Among 9 crystals of space group Cmcm, one is wanted with a transverse speed of sound of 1.42 km/s, give or take 0.08 km/s. The transverse speed of sound comes from PET-OMAD-S calculations in UPET 0.3.1, run for one candidate at a time. To guide the choice, the mean atomic mass is known for all candidates:

| candidate | mean atomic mass (u) |
|---|---|
| YVAl6 | 37.72 |
| SrSi | 57.85 |
| Mg3VN3 | 23.70 |
| Ga2Tl2Te3Se | 126.25 |
| HfAl | 102.74 |
| Pt6Si2Ge | 144.36 |
| Al2Cu | 39.17 |
| YGa | 79.31 |
| CdSO4 | 34.74 |

Earlier results for crystals of space group Cmcm show that those with a higher mean atomic mass mostly have a lower transverse speed of sound, which helps guide the choice.

First up is YGa, with a result of 2.59 km/s.

That is too high, so the next candidate has a higher mean atomic mass: Ga2Tl2Te3Se, with 126.25 u. It gives 1.44 km/s.

That is close enough to 1.42 km/s, which makes this the crystal the search was after.